Out of 11 crystals of space group P4mm, one is sought whose band gap equals 2.92 eV within 0.10 eV. The band gap is computed candidate by candidate with rSCAN in VASP.

For each candidate, earlier calculations provide the formation energy. They are summarised below.

```
candidate  formation energy (eV/atom)
HfSnPb2O6                       -2.29
NbSnPb2O6                       -1.89
ZrSnPb2O6                       -2.24
Ba2TiSnO6                       -2.99
HfPbO3                          -2.86
CuPtIrRu                        -0.05
BaTiO3                          -3.42
ZrSnO3                          -2.66
HfTiPb2O6                       -2.75
AlCuIrRu                        -0.21
Cs2Na2TeS                       -1.20
```

Earlier work on crystals of space group P4mm links the formation energy to the band gap inversely. Where the formation energy is higher, the band gap mostly falls. This guides the selection. The calculation begins with HfTiPb2O6 and yields 2.75 eV. The result is below the target. Moving to a lower formation energy leads to HfPbO3, whose formation energy is -2.86 eV/atom. The calculation gives 2.69 eV. Contrary to the expected trend, HfPbO3 takes the value further from the target. This shows that the formation energy is not the only factor. The search continues. Since the result is too low, a candidate with a lower formation energy is chosen. Ba2TiSnO6 has a formation energy of -2.99 eV/atom and gives 3.00 eV. This is the crystal that was looked for. No further candidate needs to be examined.